Calculations with CP2K at the LDA level were carried out candidate by candidate to find which of 11 single layers has an effective hole mass of 1.33 mₑ within 0.05 mₑ. Earlier calculations provide the minimum direct gap for every candidate, as summarized below.

| candidate | minimum direct gap (eV) |
|---|---|
| PbO | 2.76 |
| Al4TeSeS2 | 1.39 |
| Bi2Se3 | 1.24 |
| BiClO | 3.27 |
| InS | 2.00 |
| Ti2BrN2Cl | 0.50 |
| CdBr2 | 3.31 |
| MgSnO2 | 2.26 |
| GaB3AsN3 | 0.92 |
| As2Te2S | 1.04 |
| Mg2ZnCl6 | 5.23 |

Earlier results for single layers show that those with a larger minimum direct gap mostly have a larger effective hole mass. This guides the choice among the candidates.

The first candidate is BiClO, with a calculated effective hole mass of 0.68 mₑ. With the result below the target, we turned to Mg2ZnCl6, whose minimum direct gap of 5.23 eV is larger, and found 1.38 mₑ. With this result, the search has found the crystal it was looking for, after two runs.